**Search over thickness of a film with (100) faces for a target surface energy in Ti2N (rutile)**

The question is at which thickness of a film with (100) faces the surface energy of Ti2N (rutile) reaches 2.62 J/m², within 0.01 J/m². Calculations with PBE in VASP 6.6.1 answer it. Runs are available only at 5, 7.4, 9.9 and 12.4 Å.

Starting at 7.4 Å, the calculation gives 2.70 J/m². This lies above the target. A single run cannot show the trend, so the next run is at 12.4 Å. The result is 2.77 J/m². The result moved away from the target. A run on the other side, at 5 Å, gives 2.62 J/m². This is within the tolerance of the target, so the search stops.